**Screening crystals that contain magnesium for a target band gap**

We sought, among 9 crystals that contain magnesium, a crystal with a band gap of 1.55 eV to within 0.07 eV. Candidates were calculated one after another with r2SCANh using VASP. The structures entering these calculations had been optimized with HSE06. The candidates and their previously known mean atomic mass are as follows.

```
candidate         mean atomic mass (u)
MgBe2P2 (P-3m1)                  20.86
MgP4 (P2_1/c)                    29.64
MgAs2P2 (P2_1/c)                 47.22
MgAs4 (P2_1/c)                   64.80
MgBe2N2 (P-3m1)                  14.07
MgBe2As2 (P-3m1)                 38.43
Mg2C3 (Pnnm)                     16.93
Mg2AsP7 (P1)                     34.04
MgAs3P (Pc)                      56.01
```

For crystals that contain magnesium, earlier results indicate that the band gap is mostly smaller where the mean atomic mass is higher. The search made use of this relation.

1. We began with MgBe2As2, for which the band gap is 1.28 eV.
2. Since the result is too low, MgP4, whose mean atomic mass is lower at 29.64 u, was calculated next, giving 1.26 eV.
3. The value for MgP4 departs further from the target, against the expected trend, so the mean atomic mass evidently does not determine the outcome alone. To raise the result, we selected a crystal with a lower mean atomic mass: MgBe2P2, at 20.86 u. Its calculation yields 1.52 eV.

This agrees with the target of 1.55 eV within the tolerance, so this crystal is the one sought, identified after three runs.